Which of 11 crystals of space group I4/mmm has an electronic permittivity of 7.042, within 0.100? The candidates are calculated one by one with PBE in VASP.

Values of the band gap, known from earlier calculations, are tabulated below for all candidates.

| candidate | band gap (eV) |
|---|---|
| Ca4P2O | 1.3 |
| Ce2ZrO6 | 1.9 |
| Ba2HfO4 | 3.5 |
| Zr2N2O | 1.6 |
| Sr2TiO4 | 2.0 |
| Ba2ZrO4 | 3.1 |
| Cs2InAuBr6 | 1.0 |
| Ca2SiO4 | 4.4 |
| Ba2TiO4 | 1.8 |
| Cs2RbI3 | 3.8 |
| La2TeO2 | 2.0 |

In earlier results for crystals of space group I4/mmm, the band gap and the electronic permittivity mostly move in opposite directions: a larger band gap goes with a lower electronic permittivity. This is used to select candidates.

The first crystal calculated is Ca2SiO4, with the result 3.751. As the value falls short of the target, the next candidate is chosen with a smaller band gap. This is La2TeO2 (2.0 eV), which yields 7.047. The search is complete, since this crystal meets the target, 7.042.